Finding the strain along [111] under uniaxial stress at which ScBi (rock salt) reaches the wanted volume per atom

We want to know at which strain along [111] under uniaxial stress the volume per atom of ScBi (rock salt) comes to 27.74 Å³, give or take 0.01 Å³. The calculations were done with PBE in SIESTA. I should say that runs are possible at -0.5, 0, +0.5 and +1 % and at nothing in between.

The first setting tried was 0 %, and it gave 27.68 Å³. Up to now the value is too low. It is known that stretching a crystal usually gives it more volume. Following that, the search moves on to +0.5 %, where the result is 27.72 Å³.

That is an improvement, but not yet enough, so the next setting was +1 %, further in the same direction. It gave 27.77 Å³. The two neighbouring settings +0.5 % and +1 % give results on either side of 27.74 Å³, and neither is within the tolerance. The better of them is +0.5 %, with 27.72 Å³. A straight line between the two results meets the target at about +0.70 %, which falls between the available settings.